Target: an ionisation energy of 6.20 eV, within 0.09 eV. The candidates are 13 films with (010) faces. Their ionisation energy is calculated one by one with r2SCAN in the unnamed plane-wave code.

For each candidate, the mean nearest-neighbour distance is known from previous calculations. The table collects these values.

| candidate | crystal structure | film | mean nearest-neighbour distance (Å) |
|---|---|---|---|
| Zn4CdTeSe4(010) | Imm2 | 8.2 Å | 2.46 |
| MgSc2GeO6(010) | P2_1/c | 5.3 Å | 1.89 |
| Cu2GeS3(010) | Imm2 | 16.5 Å | 2.22 |
| Al6As5P(010) | Cm | 6.0 Å | 2.41 |
| KCSN(010) | Pbcm | 9.9 Å | 1.71 |
| InCdAgSe3(010) | Cm | 6.4 Å | 2.57 |
| SrCa4O5(010) | C2/m | 3.4 Å | 2.16 |
| In5Sb2AsP2(010) | Cm | 4.4 Å | 2.57 |
| CaF2(010) | Pnma | 3.6 Å | 2.23 |
| Al2SiGeO7(010) | Cm | 3.9 Å | 1.75 |
| KClO3(010) | P2_1/m | 16.8 Å | 1.74 |
| MgZn3O4(010) | Cm | 6.5 Å | 1.90 |
| CdSiN2(010) | Pna2_1 | 6.7 Å | 1.81 |

The candidates are films with (010) faces. For such films with (010) faces, earlier results link a larger mean nearest-neighbour distance with a lower ionisation energy in most cases. The choice relies on this link. A first calculation for CdSiN2(010) gives 5.75 eV. That is too low. The next candidate has a smaller mean nearest-neighbour distance. It is KCSN(010), with a mean nearest-neighbour distance of 1.71 Å. It gives 6.20 eV. It matches the target of 6.20 eV. The search stops after two runs.